# Tuning the mean nearest-neighbour distance of Sr3Co2Cl2O5 (I4/mmm) by strain along [110] under uniaxial stress

The question is which strain along [110] under uniaxial stress gives Sr3Co2Cl2O5 (I4/mmm) a mean nearest-neighbour distance of 2.2535 Å, within 0.0009 Å. Runs at several settings with PBE+D3(BJ) in VASP answer it. For reference, the available settings are -1.5, -0.75, 0, +0.75 and +1.5 %, and no others.

The first run, at 0 %, gives 2.2469 Å. So far the result is too low, and stretching a crystal usually moves its atoms apart. The search therefore continues with +1.5 %, and the value becomes 2.2532 Å. After two runs, the answer is +1.5 %, where the value is 2.2532 Å, in agreement with the target of 2.2535 Å.